The question addressed is at which share of Br replaced by Cl the lattice parameter a of InBr (Cmcm) reaches 4.3677 Å, within 0.0100 Å. This is answered by r2SCAN calculations in VASP. Runs are possible at 0, 25, 50, 75 and 100 % and at no other settings.

A first run was made at 0 %, giving 4.5773 Å. The first run used an extreme setting and gave too high a value. The search can therefore proceed in one direction only, and 25 % is selected next. The result is 4.5402 Å. Since the last step moved in the right direction but fell short, a run further on, at 50 %, was made and gave 4.4730 Å. According to a straight line through the last two points, the target lies at about 89 %. A run at the nearest setting, 100 %, yielded 4.2937 Å. Drawing a straight line through the last two results gives about 79 % for the target. At 75 %, the nearest setting available, 4.3670 Å was found. The tolerance is met, so the search is ended here.